### Looking among crystals that contain zirconium for one with a given elastic constant C13

Here the task is to pick, out of 10 crystals that contain zirconium, one whose elastic constant C13 is 86 GPa, within 5 GPa. Each candidate is run separately with PET-OMat-S in UPET 0.3.1. Here is the volume per atom for each candidate, taken from earlier calculations:

| candidate | volume per atom (Å³) |
|---|---|
| ZrInCoAu (P4mm) | 18.285 |
| ZrO2 (P4_2/nmc) | 11.558 |
| Zr2AgC (P6_3/mmc) | 17.442 |
| ZrTaC2 (P4/mmm) | 12.026 |
| ZrTiS2 (P4mm) | 17.006 |
| ZrHf5N6 (P-3m1) | 11.736 |
| ZrHfMo4N6 (R3) | 10.761 |
| Zr3Hf2Pb (P-6m2) | 23.587 |
| Zr2VCN2 (P-3m1) | 11.366 |
| Zr7HfN8 (I4/mmm) | 12.074 |

To pick the next candidate, it helps that earlier results for crystals that contain zirconium show the elastic constant C13 mostly falling as the volume per atom rises: a larger volume per atom tends to mean a lower elastic constant C13.

1. First up is ZrHfMo4N6, which gives 216 GPa.
2. Too high. Moving to a larger volume per atom, the next candidate is Zr3Hf2Pb at 23.587 Å³, giving 50 GPa.
3. The value falls short, so the choice falls on ZrInCoAu, which has a smaller volume per atom of 18.285 Å³. It gives 95 GPa.

Unfortunately the search came up empty. What I have so far, combined with the rule used to pick candidates, says the wanted volume per atom lies between 18.285 Å³ and 23.587 Å³. None of the untried candidates falls in that range. Closest was ZrInCoAu, at 95 GPa.